**Mean nearest-neighbour distance of GeC (zinc blende) as a function of biaxial strain in the (110) plane**

Question: at which biaxial strain in the (110) plane does the mean nearest-neighbour distance of GeC (zinc blende) reach 1.973 Å, within 0.002 Å? The answer is obtained from GFN1-xTB calculations in tblite 0.8.0. Calculations are available only at -2.25, -1.5, -0.75 and 0 %.

An initial calculation at -0.75 % gives 1.994 Å.

The result is too high. The next setting, -2.25 %, was taken on the side indicated by the fact that stretching a crystal usually moves its atoms apart. It gave 1.973 Å. This satisfies the tolerance for the target value 1.973 Å, and the search ends after two runs.